For Ba3Nb2O8 (R-3m), which share of Ba replaced by Sr gives a volume per atom of 16.962 Å³? Within 0.080 Å³ is close enough. Calculations with r2SCAN in VASP will tell. Bear in mind that the runs are limited to 0, 33.3, 66.7 and 100 %.

Run one, at 0 %, returns 17.409 Å³. Starting at an extreme setting gave a value that was too high. Only one direction is now open. The next run uses 66.7 % and returns 16.389 Å³. Fit a straight line to the last two points. It meets the target at about 29 %. So the next run is at 33.3 %, the nearest setting, and gives 16.989 Å³. The target is met, so the search finishes.